Question: which strain along [001] under uniaxial stress brings the uniaxial stress of Sc3InN4 (C2/m) to -4.822 GPa, within 0.500 GPa? Method: PET-OMat-S in UPET. Runs are available only at -1.5, -0.75, +0.75 and +1.5 %.

At +0.75 %, the first result is 2.360 GPa.

So far the result is too high. Since more stretching needs more tensile stress, the search moves to -1.5 %. The value there is -4.877 GPa.

That is within the allowed distance from -4.822 GPa. The search is complete.

The setting for exactly -4.822 GPa is about -1.483 %, by interpolation between runs.